At which biaxial strain in the (0001) plane does the strain normal to the plane of Co7NiSi8 (R3) reach −1.1 %, within 0.1 %? Calculations with PET-OMat-S in UPET answer this. We are restricted to runs at -1.5, -0.75, +0.75 and +1.5 %.

The first run, at +0.75 %, gives −0.5 %. It is known that a crystal that is stretched in a plane usually gets thinner across it. Since the value so far is too high, this points the search toward +1.5 %, and that setting gives −1.1 %. The search is therefore complete after two runs, with the result within the tolerance.